At which pressure does the lattice parameter c of Ta2MoO8 (Cmm2) reach 3.88 Å, within 0.01 Å? Calculations with PBEsol in VASP answer this. Only the values 0, 5, 10 and 15 GPa can be sampled in the calculations.

The starting point is 15 GPa. It gives 3.81 Å. The value so far is too low. We know that pressure usually shortens the lattice parameters. The next run therefore used 10 GPa. It gave 3.83 Å. A linear estimate from the last two runs puts the target near -2.5 GPa. The closest setting is 0 GPa. It gives 3.88 Å. This meets the target of 3.88 Å within the tolerance. The search ends.